The search looks among 12 crystals of four elements for one with a bulk modulus of 133 GPa, to within 8 GPa. Candidates are calculated one after the other with PET-MAD-S 1.6 in UPET 0.3.1.

The candidates and their mean nearest-neighbour distance, as found in earlier calculations, are as follows.

| candidate | structure | mean nearest-neighbour distance (Å) |
|---|---|---|
| ZnCd3Te2Se2 | Fmm2 | 2.60 |
| Hf2SiGeO8 | C2/m | 1.86 |
| ZrMoCN | P-3m1 | 2.25 |
| Ga4B2Sb5P | P1 | 2.32 |
| Sr4NbAlO8 | C2/m | 2.11 |
| Zn2GeSnAs4 | I-4 | 2.47 |
| PdPtSiGe | P2_1/m | 2.46 |
| Li2PbSbP | P4mm | 2.69 |
| AlGaB2As4 | P-42m | 2.22 |
| Al2InBSb4 | R3m | 2.55 |
| NbMoCN | R3m | 2.16 |
| Zn8TeSe2S5 | Pm | 2.37 |

The choice is guided by a trend seen in earlier results for crystals of four elements: those with a larger mean nearest-neighbour distance mostly show a lower bulk modulus.

The first candidate is ZrMoCN, with a bulk modulus of 253 GPa. Too high, so Al2InBSb4 is tried next, with a larger mean nearest-neighbour distance of 2.55 Å. Its result is 53 GPa. Joining the last two results with a straight line points to a mean nearest-neighbour distance of roughly 2.43 Å. Of those left, PdPtSiGe, at 2.46 Å, is nearest. It gives 140 GPa. That matches the target of 133 GPa, and the search stops with this crystal.